Among 11 crystals that contain oxygen, we search for a refractive index at 589 nm of 2.05, with a tolerance of 0.04. The refractive index at 589 nm is calculated for one candidate after another, with PBEsol in GPAW 26.7.0. For each candidate, the minimum direct gap is already known from earlier calculations. The table shows these values.

| candidate | structure | minimum direct gap (eV) |
|---|---|---|
| Ba2BiSbO6 | R-3 | 2.75 |
| GeSiO3 | cubic perovskite | 2.38 |
| GeSnO4 | I-4 | 2.99 |
| LaLuO3 | Pnma | 4.16 |
| Y2TaNbO8 | P2 | 3.79 |
| TiGeO3 | cubic perovskite | 2.07 |
| ZnSiO3 | R3c | 3.69 |
| MgO | rock salt | 4.62 |
| LaYO3 | cubic perovskite | 2.06 |
| ZrSnPb2O6 | P4/mmm | 2.35 |
| PbO2 | rutile | 1.09 |

The choice was guided by earlier results for crystals that contain oxygen. In that group, those with a larger minimum direct gap mostly have a lower refractive index at 589 nm. Our first candidate is PbO2, with a calculated refractive index at 589 nm of 2.47. That value is too high. We move to a larger minimum direct gap and take LaYO3, whose minimum direct gap is 2.06 eV. The result is 2.64. The result for LaYO3 moved away from the target. This goes against the rule of thumb. So minimum direct gap is not all that counts. We continue the search. Since the result is too high, we look for a larger minimum direct gap. ZnSiO3 has 3.69 eV. Its result is 2.03. That matches the target of 2.05 within the tolerance. The search ends with this crystal.